One candidate at a time, the minimum direct gap is calculated with PBE in the unnamed plane-wave code until one of 13 films that contain rubidium gives 2.231 eV within 0.200 eV.

Candidates and their mean nearest-neighbour distance from prior calculations:

```
candidate         crystal structure                     film  mean nearest-neighbour distance (Å)
RbF(001)                  rock salt                    8.6 Å                                 2.84
RbKCl2(110)                  P4/mmm                   16.4 Å                                 3.23
RbLuSO(11-20)                   R3m                    7.4 Å                                 2.39
RbScO2(11-20)              P6_3/mmc                    8.2 Å                                 2.23
Rb2SnO2(100)             P2_12_12_1                    8.8 Å                                 2.34
RbBiO2(001)                    C2/c                   10.1 Å                                 2.28
RbAu(110)                 CsCl type                   11.9 Å                                 3.57
Rb2K3Cl5(110)                     –  11 Å, Rb at the surface                                 3.16
RbTlSnF6(11-20)                P3m1                    9.3 Å                                 2.18
RbKY2F8(11-20)                    –   8 Å, Rb at the surface                                 2.27
Rb2Se(110)             antifluorite                   11.5 Å                                 3.43
Rb2NiTe2(010)                  Immm                    8.2 Å                                 2.91
CsRb4Ca2As3(100)             I4/mmm                    5.5 Å                                 3.28
```

For films that contain rubidium, mean nearest-neighbour distance and minimum direct gap have mostly moved in opposite directions in earlier results: a larger mean nearest-neighbour distance, a smaller minimum direct gap. Candidates are picked accordingly.

Run 1: Rb2Se(110). Result 1.597 eV.

Being below the target, this result points to a crystal with a smaller mean nearest-neighbour distance. CsRb4Ca2As3(100), whose mean nearest-neighbour distance is 3.28 Å, gives 0.216 eV.

CsRb4Ca2As3(100) does not follow the rule of thumb: its result is further from the target. Other factors besides the mean nearest-neighbour distance play a part. A smaller mean nearest-neighbour distance should raise the result. Candidate Rb2NiTe2(010) (2.91 Å) gives 0.791 eV.

Since the value is below the target, RbLuSO(11-20) follows, with its smaller mean nearest-neighbour distance of 2.39 Å. It gives 2.422 eV.

Search complete after four runs: RbLuSO(11-20), with 2.422 eV.